Our goal is a crystal with a Debye temperature of 190.2 K, within 9.0 K, among 10 crystals that contain zinc. With SevenNet-0 in SevenNet 0.13.0, we calculate one candidate at a time until we find one.

Earlier calculations already give the volume per atom for each candidate, as listed in the following table.

| candidate | volume per atom (Å³) |
|---|---|
| Mg4Zn4Se3S5 (R3m) | 22.967 |
| ZnSnO3 (R32) | 11.898 |
| MgZnSn2As4 (Ama2) | 27.560 |
| YZn (CsCl type) | 22.970 |
| HfZn2SiO6 (R3) | 10.254 |
| ZnCd2TeSeS (Pmn2_1) | 28.431 |
| ZnTe (zinc blende) | 29.566 |
| Mn2ZnAl4Ni (Pmmm) | 13.451 |
| MgZn6O7 (Cm) | 12.398 |
| Zn5Co3Ru2 (P-6m2) | 13.376 |

Since earlier results for crystals that contain zinc show that those with a larger volume per atom mostly have a lower Debye temperature, we let the volume per atom guide our choice.

Our first choice is Mn2ZnAl4Ni. Its Debye temperature is 398.4 K. Since we are above the target, the next candidate should have a larger volume per atom. We choose MgZnSn2As4, whose volume per atom is 27.560 Å³, and get 191.3 K. With this result the search is over, because this crystal is the one being sought.